Which of 15 crystals of three elements has an effective electron mass of 0.103 mₑ, within 0.020 mₑ? We calculated the effective electron mass with PBEsol in Quantum ESPRESSO, one candidate at a time. Before these calculations, the structures were relaxed with LDA. We list below the minimum direct gap of each candidate. The values come from earlier calculations.

| candidate | structure | minimum direct gap (eV) |
|---|---|---|
| BaZrO3 | cubic perovskite | 3.374 |
| Ga4InN5 | R3m | 0.724 |
| BaTiO3 | R3m | 2.395 |
| ScInN2 | R-3m | 2.749 |
| AlInO3 | R3c | 2.635 |
| KMgSb | P4/nmm | 1.353 |
| Mg3ZnS4 | P3m1 | 2.731 |
| AlAgO2 | R-3m | 2.194 |
| Tl2TeCl6 | Fm-3m | 2.448 |
| LiAlO2 | R-3m | 6.872 |
| Mg3ZnO4 | P3m1 | 2.152 |
| Al2SbAs | R3m | 0.555 |
| ScIn5N6 | P31m | 0.721 |
| Mg3ZnSe4 | P3m1 | 1.955 |
| Zr3HfO8 | C222 | 4.099 |

We guided the choice by a trend seen in earlier results for crystals of three elements. Those with a larger minimum direct gap mostly show a larger effective electron mass. We began with Mg3ZnSe4, which gives 0.158 mₑ. To lower the result, we chose KMgSb, whose minimum direct gap is smaller (1.353 eV). This gives 0.280 mₑ. For KMgSb, the value went the wrong way. The minimum direct gap alone does not decide the result. To lower the result, we chose Al2SbAs, whose minimum direct gap is smaller (0.555 eV). This gives 0.109 mₑ. This is the crystal that was sought.